This entry follows a search through 12 crystals that contain gallium for a minimum direct gap of 0.9 eV, within 0.1 eV. Each candidate is calculated in turn with HSE06, using the unnamed plane-wave code. The crystal structures were relaxed with PBEsol before these calculations.

The candidates and their known values of mean atomic mass are listed below.

| candidate | mean atomic mass (u) |
|---|---|
| GaCuTe2 (I-42d) | 97.12 |
| Sc2Ga5InN8 (P-42m) | 41.59 |
| GaAlSb2 (P3m1) | 85.06 |
| Ba4AlGa3Si4H4 (P3m1) | 56.37 |
| MnGa2O4 (spinel) | 36.91 |
| Y2AlGaN4 (R3m) | 41.32 |
| AlGaO3 (R3c) | 28.94 |
| Y2ScGaN4 (R3m) | 43.56 |
| AlGa2InO6 (Cm) | 37.72 |
| InGaZnO4 (R3m) | 44.85 |
| Al5Ga2Sb2As5 (R3m) | 63.75 |
| GaN (wurtzite) | 41.87 |

Among crystals that contain gallium, a higher mean atomic mass has mostly gone with a smaller minimum direct gap in earlier results, and the search uses that as a guide.

Starting with GaN, we get 3.2 eV. Too high. We move to a higher mean atomic mass and try GaAlSb2 (85.06 u), which gives 0.9 eV. This is the crystal the search was after, found after two runs.